A search over the biaxial strain in the (0001) plane for the in-plane stress of NbW3SeS7 (P3m1)

The target is an in-plane stress of -4.079 GPa for NbW3SeS7 (P3m1), with a tolerance of 0.400 GPa, and the setting to be varied is the biaxial strain in the (0001) plane. The calculations are done with r2SCAN+D3(BJ) in VASP 6.6.1. Runs can be carried out only at -1.5, -0.75, +0.75 and +1.5 %, so the answer has to be found among these settings.

As a starting point, a run at +1.5 % yields 4.319 GPa. So far the value is too high. Since more stretching needs more tensile stress, the next setting should lie on the side that corrects this, and -0.75 % was chosen. It gave -1.996 GPa. A linear estimate from the last two points puts the target at roughly -1.49 %. The next run is therefore made at -1.5 %, the nearest available setting, and gives -4.315 GPa. With this result the target of -4.079 GPa is met within the tolerance, and the search ends.